## Search among crystals of two elements for a crystal with the wanted mean nearest-neighbour distance

Among 13 crystals of two elements, we look for one whose mean nearest-neighbour distance equals 2.836 Å, within 0.040 Å, calculating one candidate after another with PBEsol in VASP. For all candidates, the mean atomic mass is available beforehand, as listed below.

| candidate | structure | mean atomic mass (u) |
|---|---|---|
| TiSe2 | Pbcn | 68.60 |
| NbSe | NiAs type | 85.94 |
| SrCa | Pmmn | 63.85 |
| Zn3O4 | Fd-3m | 37.16 |
| InAg2 | C2/m | 110.19 |
| LuTe2 | P4/nmm | 143.39 |
| Ta3Mo5 | Pmmm | 127.82 |
| CuS | P6_3/mmc | 47.80 |
| Hg3Bi | Fm-3m | 202.69 |
| YZn | rock salt | 77.14 |
| Ag3P | P6_3/mmc | 88.65 |
| CuRu3 | P4/mmm | 91.69 |
| CrHg6 | Fm-3m | 179.36 |

For crystals of two elements, earlier results indicate that the mean atomic mass and the mean nearest-neighbour distance mostly rise together. The search therefore picks candidates by their mean atomic mass.

First, we calculate NbSe and obtain 2.618 Å.

Since the value is too low, the next choice is InAg2, with a higher mean atomic mass of 110.19 u. The calculation returns 2.862 Å.

This meets the target of 2.836 Å, and the search stops after two runs.